The question for RuSi (P2_13) is which biaxial strain in the (001) plane gives a volume per atom of 13.06 Å³ within 0.02 Å³. Runs with PBEsol in ABINIT settle it. We can run the calculation at 0, +1.2, +2.4 and +3.6 %, but not at any other setting.

The first run, at 0 %, gives 12.90 Å³. Setting +1.2 % is tried next and gives 13.05 Å³. The choice follows from the last result being too low, since stretching a crystal usually gives it more volume. That meets the target of 13.06 Å³ within the tolerance. The search ends after two runs.